For HfPbSO2 (P4/mmm), the pressure is varied until the mean nearest-neighbour distance is within 0.0030 Å of 2.3410 Å. The runs use PET-OMat-S in UPET. The available settings are limited to 0, 3, 6, 9 and 12 GPa.

At 6 GPa, the first calculation gives 2.3072 Å. The value so far is too low. Since pressure usually brings the atoms closer together, the next setting is 0 GPa, which gives 2.3412 Å. The value falls inside the tolerance, which ends the search. The exact target of 2.3410 Å lies at about 0.04 GPa when interpolated between the runs.